For Sr3CdFe2O6 (C2/m), the share of Sr replaced by Ba was sought at which the calculated volume per atom equals 16.250 Å³ within 0.100 Å³. All runs used SevenNet-l3i5 in SevenNet 0.13.0. Runs are restricted to 0, 33.3, 66.7 and 100 %.

A value of 14.821 Å³ is obtained in the first run, at 0 %. Here the opening run sat at a limit of the range and came out too low. The search therefore turns to the remaining side, where 33.3 % gives 15.529 Å³. A linear estimate from the last two points puts the target near 67 %, so the next run is at 66.7 %, the closest available setting. It yields 16.200 Å³. With this value inside the tolerance, the search is complete.

For reference, the runs discussed above are summarized below in chronological order.

```
share replaced (%)  volume per atom (Å³)
0                                 14.821
33.3                              15.529
66.7                              16.200
```